The aim is to find which of 14 crystals of space group Ama2 has a density of 4.821 g/cm³, within 0.300 g/cm³. The density is calculated for one candidate at a time with r2SCAN in the unnamed plane-wave code.

Each candidate's mean atomic mass is known in advance and is given in the following table.

| candidate | mean atomic mass (u) |
|---|---|
| Al2SnO4 | 33.81 |
| LiTaInP3 | 65.94 |
| TaMnZn | 100.42 |
| MnZnW | 101.39 |
| Nb2VNi | 73.86 |
| CdCu2SiSe4 | 72.93 |
| NbV2As | 67.43 |
| Al2PbO4 | 46.45 |
| TiZnCu2Se2S2 | 57.80 |
| CdCu2SiO4 | 41.45 |
| VMnZn | 57.09 |
| CdCu2SiS4 | 49.48 |
| LiTaGaP3 | 58.42 |
| Hf3TaSiGe | 136.19 |

Among crystals of space group Ama2, a higher mean atomic mass has mostly come with a higher density in earlier results. The search used this to decide which candidate to try.

The first calculation, for CdCu2SiSe4, gives 5.300 g/cm³. Because this is too high, we move to a lower mean atomic mass and calculate LiTaInP3, whose mean atomic mass is 65.94 u. This gives 4.840 g/cm³. This is within the tolerance, and the search ended after two runs with this crystal.